The task is to find the strain along [111] under uniaxial stress that brings the mean nearest-neighbour distance of InP (zinc blende) to 2.5870 Å, within 0.0006 Å. Each run is a calculation with GFN1-xTB in tblite 0.8.0. Calculations are available only at the following settings: -2, -1, 0, +1 and +2 %.

At -1 %, the starting point, the value is 2.5775 Å.

The current value is too low. We recall that stretching a crystal usually moves its atoms apart. This points to 0 % as the next setting, and the calculation gives 2.5872 Å.

This lies within the tolerance of the target, so the search ends.

An interpolation between the runs places the exact value of 2.5870 Å at about -0.02 %.